The density of CuAgCl2 (P3m1) as a function of biaxial strain in the (0001) plane: search for the target value

At which biaxial strain in the (0001) plane does the density of CuAgCl2 (P3m1) come to 4.18 g/cm³, within 0.01 g/cm³? This is answered by PBE calculations carried out in VASP. Only 0, +1.2, +2.4 and +3.6 % are supported as settings for new runs.

Starting at 0 %, the result is 4.33 g/cm³. It is known that stretching a crystal usually lowers its density. With the current value too high, +2.4 % was therefore chosen next, and 4.23 g/cm³ was obtained. Linear estimation from the last two runs gives about +3.6 %. The run is made at +3.6 %, the closest available, with the result 4.18 g/cm³. This is within the tolerance, and the search ends.

Listed below are all of the runs mentioned, in the order in which they were performed.

| strain (%) | density (g/cm³) |
|---|---|
| 0 | 4.33 |
| 2.4 | 4.23 |
| 3.6 | 4.18 |